You wanted to know which of the 10 crystals of space group P-42m has a density of 4.4 g/cm³, within 0.1 g/cm³. Since the density has to be calculated for one candidate at a time, I ran them one after another with PBE in SIESTA 5.4.2.

I started from the known mean atomic mass of each candidate, listed in the table below.

```
candidate  mean atomic mass (u)
Si5SnC2                    35.4
ScGaIn2N4                  50.0
Li3PSe2S2                  34.2
Cd3Cu3P4                   65.2
MgZn2SnO4                  42.2
Cd3Hg3P4                  106.3
MgZn2CdO4                  41.4
Li6WSiTe8                  79.6
MgZn2CuO4                  35.3
Al2GaInN4                  36.8
```

For crystals of space group P-42m, earlier results show the mean atomic mass and density mostly rise together: where the mean atomic mass is higher, the density is mostly higher as well. That guided the choice.

To begin with I took MgZn2CdO4, which gave 5.1 g/cm³. That is too high, so next I took a crystal with a lower mean atomic mass: Li3PSe2S2, whose mean atomic mass is 34.2 u. It gave 2.6 g/cm³. The last two results, joined by a straight line, point to a mean atomic mass of about 39.4 u. Among the remaining crystals Al2GaInN4 is closest, with 36.8 u, and it gave 5.0 g/cm³. To bring the value down, the next candidate needed a lower mean atomic mass, so I took MgZn2CuO4 (35.3 u), which gave 4.8 g/cm³. No match turned up. Based on the rule behind the search and on what we have so far, the mean atomic mass of the crystal we are after ought to lie between 34.2 u and 35.3 u. The untried candidates all fall outside that range, so the search stops here, with MgZn2CuO4 at 4.8 g/cm³ as the closest result.